Calculations with PBE in VASP 6.6.1 are used to find the share of Ni replaced by Pt that brings the density of Ni8Si3Ge (Pm) to 8.660 g/cm³, within 0.400 g/cm³. Calculations are available only at the following settings: 0, 12.5, 62.5, 75 and 100 %.

The run at 62.5 % comes first and gives 12.687 g/cm³.

This is too high, and one run does not show which way to go. A second run at 100 % gives 15.594 g/cm³.

The last two runs, joined by a straight line, meet the target at about 11 %. The run at 12.5 %, the nearest available, gives 8.899 g/cm³.

This meets the target of 8.660 g/cm³: 12.5 % gives 8.899 g/cm³, after three runs.